**In search of the right pressure: the lattice parameter a of MnFeH2O4 (Pmc2_1)**

The aim here is to find the pressure at which MnFeH2O4 (Pmc2_1) attains a lattice parameter a of 3.077 Å, to within 0.004 Å. The answer comes from calculations with SevenNet-0, run in SevenNet 0.13.0. Within this study, a crystal can be computed at 0, 2, 4 and 6 GPa only.

A first calculation at 0 GPa yields 3.122 Å. It is well established that pressure usually shortens the lattice parameters. As the current result was too high, the setting 4 GPa was the sensible next choice, and it returned 3.084 Å. The step helped but fell short, so the setting is pushed on to 6 GPa, giving 3.066 Å. The target of 3.077 Å lies between the results for 4 GPa and 6 GPa, two settings that sit next to each other, and both fall outside the tolerance. The better of them is 4 GPa, with 3.084 Å. Were a setting between them available, linear interpolation indicates it would lie near 4.8 GPa.